### Selection by mean nearest-neighbour distance among crystals of space group R-3m

Calculations with PBEsol in VASP are used to identify, among 14 crystals of space group R-3m, a crystal with a mean nearest-neighbour distance of 1.91 Å, within 0.04 Å. Candidates are taken one at a time. For each candidate, the mean atomic mass is known in advance. The values are:

```
candidate	mean atomic mass (u)
Cs4GeSnCl12	63.80
ZrPbN2	81.61
NbSnH4	35.94
YbPbSe2	134.55
CdPb3Te2Se2	143.39
Li4Fe3CoS8	31.92
Cd4SnSe3S2	86.94
B2PN	16.65
SnPb4S5	110.78
RuMo	98.51
Mg2PI	51.62
TiNbO4	34.13
Hg6Sb3As	164.37
ZrTiS4	44.56
```

Earlier results for crystals of space group R-3m show that a higher mean atomic mass mostly goes with a larger mean nearest-neighbour distance. This tendency guided the choice of candidates.

Starting with YbPbSe2, the calculated value is 2.95 Å. To lower the result, a candidate with a lower mean atomic mass is selected: B2PN (16.65 u), giving 1.91 Å. As the result lies within the tolerance, the search ended with this crystal.